# Finding the share of Ga replaced by Al that gives Ga5SbP4 (Imm2) the wanted density

The question here is at which share of Ga replaced by Al the density of Ga5SbP4 (Imm2) reaches 3.2 g/cm³, within 0.1 g/cm³. I answer it with calculations using PET-MAD-S 1.6 in UPET. The calculations can be set up at 0, 20, 60, 80 and 100 %, and at no other settings.

First run: at 100 %, the value is 2.9 g/cm³. The starting point was the extreme setting, and the value it produced was too low. Because no setting lies further out, the remaining candidates are all on one side. Running 80 % gives 3.2 g/cm³. The target of 3.2 g/cm³ is now met within the tolerance, so the search ends after two runs.